**The minimum direct gap of crystals of space group Imm2 that contain arsenic and the selection of a candidate**

To find which of 13 crystals of space group Imm2 that contain arsenic reaches a minimum direct gap of 0.582 eV within 0.040 eV, the candidates are calculated one by one with PBEsol in VASP.

Earlier calculations give the formation energy of each candidate, as listed below.

| candidate | formation energy (eV/atom) |
|---|---|
| Al3B2As3P2 | -0.14 |
| Al2Ga3As5 | -0.36 |
| B5Sb3As2 | 0.25 |
| B5SbAs2P2 | -0.04 |
| Al3Ga2Sb4As | -0.16 |
| AlGa4As5 | -0.34 |
| Al3BiAs2 | -0.22 |
| Al3Ga2As4P | -0.40 |
| In3AsP2 | -0.20 |
| Ga5SbAs2P2 | -0.28 |
| Al3Ga2AsP4 | -0.47 |
| Al3Ga2As3P2 | -0.42 |
| Al3GaInAs5 | -0.35 |

Within crystals of space group Imm2 that contain arsenic, earlier results show that the minimum direct gap is mostly smaller where the formation energy is higher. This tendency guides the selection. Starting with Ga5SbAs2P2, the calculation gives 0.433 eV. Next comes Al3GaInAs5, chosen for its lower formation energy of -0.35 eV/atom because the last result was too low, and it yields 0.896 eV. The last two results, joined by a straight line, point to a formation energy of about -0.30 eV/atom. With -0.34 eV/atom, AlGa4As5 comes closest of the remaining candidates. Its result is 0.606 eV. This crystal is therefore the one that was sought.